Progress on adjusting share of In replaced by Al to bring the volume per atom of Ga3In5N8 (P-4) to a target value

The question for Ga3In5N8 (P-4) is at which share of In replaced by Al its volume per atom reaches 10.947 Å³, within 0.200 Å³. We answer it with PBE calculations in VASP 6.6.1. We can run the calculation at 0, 20, 60, 80 and 100 %, but not at settings between these values.

A first run at 60 % yields 12.294 Å³.
That is too high, and one run does not tell us which way to go, so we made a second run at 100 %. It gives 11.056 Å³.
This lies close enough to the target value of 10.947 Å³, so no further runs are needed.